Sought is the crystal among 10 crystals that contain mercury with a formation energy of -1.2742 eV/atom, within 0.0400 eV/atom. The formation energy is calculated one candidate at a time with PBE in Quantum ESPRESSO. Each candidate is listed below together with its known mean atomic mass.

```
candidate	mean atomic mass (u)
Co2HgO3 (Cm)	61.08
MgTiHg6 (P-6m2)	159.46
Hg2Pt2O7 (Fd-3m)	82.12
HgPb3Se4 (R-3m)	142.26
Mg2BeHg2Te5 (R3m)	109.68
Hg2AsF (R3m)	123.78
ZrTa2HgO8 (Cm)	65.14
Zn3Hg3TeSe3S2 (P31m)	102.21
CdHgSbCl (P3m1)	117.55
Mn2HgO4 (Fddd)	53.49
```

Earlier results for crystals that contain mercury show that those with a higher mean atomic mass mostly have a higher formation energy. This is used to guide the choice of candidates.

A formation energy of -0.4054 eV/atom is obtained for Hg2AsF, the first candidate. The result is too high. Hg2Pt2O7, whose mean atomic mass is lower at 82.12 u, follows and gives -0.4060 eV/atom. Since the value is too high, Mn2HgO4 is calculated next for its lower mean atomic mass of 53.49 u. The result is -1.2648 eV/atom. The search among the crystals ends here, since this one fulfils the condition.